Minimum direct gap of GaCuAsBr (I2_12_12_1) as a function of shear strain between [100] and [010]

At which shear strain between [100] and [010] does the minimum direct gap of GaCuAsBr (I2_12_12_1) equal 0.416 eV, within 0.004 eV? The question is answered by rSCAN calculations in GPAW 26.7.0. Before these calculations, the structures had been relaxed with PBE. Calculations can be carried out only at the following settings: 0, +1.12, +2.25 and +3.38 %.

Starting at +2.25 %, the calculation gives 0.452 eV.

The value lies above the target. To establish the direction, a second run is made at 0 %, with the result 0.504 eV.

The straight line through the two most recent points crosses the target at about +3.8 %. A run at +3.38 %, the nearest available setting, gives 0.417 eV.

As this is within the tolerance of the target value, no further runs were made. The search required three runs.